The maximum atomic spin moment of VAsBr (P3m1) is to be brought to 0.876 μB, within 0.010 μB, by adjusting the strain along [1-100] under uniaxial stress. All runs use optB88-vdW in SIESTA. All calculations start from geometries previously relaxed with PBE+D3(BJ). Calculations are available only at the following settings: -2, -1, 0, +1 and +2 %.

A first calculation is made at 0 %, with the result 0.723 μB. The value falls short of the target, and one run alone does not indicate the direction of change. A second run at -2 % yields 0.642 μB. Reversing direction after the last step, the next calculation is made at +2 %, giving 0.879 μB. The value is sufficiently close to the target of 0.876 μB, and the search is complete after three runs. Interpolation between the calculated points gives about +1.96 % for a value of exactly 0.876 μB.

For reference, every run from the preceding account is given below in the sequence in which it was made.

\begin{tabular}{lr}
\hline
strain (\%) & max. spin moment of an atom (μB) \\
\hline
0 & 0.723 \\
-2 & 0.642 \\
2 & 0.879 \\
\hline
\end{tabular}